We asked at which pressure the volume per atom of GaPO4 (P3_121) reaches 12.1 Å³, to within 0.1 Å³, and answered this with LDA calculations in Quantum ESPRESSO. Runs could be performed only at 0, 4, 8 and 16 GPa.

Starting at 4 GPa, we obtain 11.2 Å³. At this point the value is too low. It is known that pressure lowers the volume per atom. Following this, we chose 0 GPa, which gives 12.2 Å³.

This is within the tolerance, so the search is complete. Interpolation between the runs suggests that the value equals 12.1 Å³ at about 0.40 GPa.